# Tuning the lattice parameter a of Al6CuRu2 (C2/m) by pressure

To see at which pressure Al6CuRu2 (C2/m) attains a lattice parameter a of 8.940 Å, within 0.009 Å, we run a sequence of calculations with PBE in VASP. It is worth stating the constraint explicitly: the only settings available for runs are 0, 2.5, 5 and 10 GPa.

The first run, at 0 GPa, gives 8.962 Å. The value so far is too high. Since pressure usually shortens the lattice parameters, the next setting should lie on the side this indicates, and so we take 2.5 GPa, which gives 8.919 Å. Here the search ends without a match. The settings 0 GPa and 2.5 GPa are neighbours, and the target of 8.940 Å falls between their results, but neither result lies within the tolerance. The closer of the two is 2.5 GPa, at 8.919 Å. A straight line between the two results would reach the target at about 1.3 GPa.